Goal: a band gap of 5.5 eV ± 0.2 eV among 11 crystals of space group I-4m2 that contain oxygen. Candidates are calculated one by one (PBEsol, VASP).

Mean nearest-neighbour distance for each candidate, from earlier calculations:

```
candidate	mean nearest-neighbour distance (Å)
ZrSnO4	2.06
LuYP2O8	1.67
La2TeSO	2.80
ZrSiO4	1.83
Li2ScInO4	2.13
ZrGeO4	1.93
GeSnO4	1.93
Lu2TaNbO8	1.91
TiSi2SnO8	1.70
LaYP2O8	1.69
HfTiSiSnO8	1.82
```

The choice is guided by earlier results for crystals of space group I-4m2 that contain oxygen: a larger mean nearest-neighbour distance mostly means a smaller band gap.

The first run, for Lu2TaNbO8, gives 4.2 eV. The result is too low. LuYP2O8, with the smaller mean nearest-neighbour distance of 1.67 Å, follows and gives 6.0 eV. By a straight line through the last two results, the target lies at a mean nearest-neighbour distance of about 1.74 Å, so TiSi2SnO8 (1.70 Å) is next: 2.8 eV. Too low. Next is LaYP2O8, whose mean nearest-neighbour distance is smaller (1.69 Å). Result: 5.5 eV. This crystal is therefore the answer, found after four runs.